Calculations with WC in GPAW were used to find the biaxial strain in its plane at which the work function of Hf2VSe6 (single layer) is 5.50 eV, within 0.01 eV. Geometries come from an earlier relaxation with PBE. Only -1, -0.5, 0, +0.5 and +1 % can be run, and nothing in between.

At +1 % the result is 5.59 eV.
Too high at the extreme setting means the remaining settings are all on one side. The next run uses 0 % and returns 5.53 eV.
Fitting a line through the last two results puts the target near -0.50 %. I ran the nearest setting, -0.5 %: 5.50 eV.
That is within the tolerance of the target, so the search stops here after three runs.